**A screen of crystals that contain phosphorus for a chosen minimum direct gap**

The target is a minimum direct gap of 1.20 eV, within 0.10 eV, and the candidates are 13 crystals that contain phosphorus. Calculations with G0W0@PBE in VASP 6.6.1 are run for one candidate after another. The crystal structures used here were relaxed beforehand with PBE. Each candidate's mean atomic mass is already known. The table below lists these values.

```
candidate	structure	mean atomic mass (u)
Ga4As3P	P-43m	66.8
Li2TaPO6	P4/m	32.2
LiPN2	I-42d	16.5
Hf2P2S	P-3m1	90.2
GaP	wurtzite	50.3
Sc2BeP2S	P-6m2	32.2
GaIn2AsP2	Imm2	72.7
AlGaInP3	Cm	50.7
GaP	zinc blende	50.3
Al3SbAsP	Imm2	51.4
Ga2AsP	P3m1	61.3
Al5InP6	Cm	36.3
Al2GaInP4	P-4m2	45.3
```

Among crystals that contain phosphorus, a higher mean atomic mass has mostly gone with a smaller minimum direct gap in earlier results. This trend guides the choice of candidates.

The search begins with Al3SbAsP, which gives 1.86 eV.

The last result exceeds the target, so Ga2AsP is calculated next, with a higher mean atomic mass of 61.3 u. It gives 1.32 eV.

From the last two points, a straight line predicts a mean atomic mass of roughly 63.5 u. The nearest remaining crystal is Ga4As3P, with 66.8 u. It yields 1.22 eV.

With this result inside the tolerance, the crystal is identified, and the workflow stops after three runs.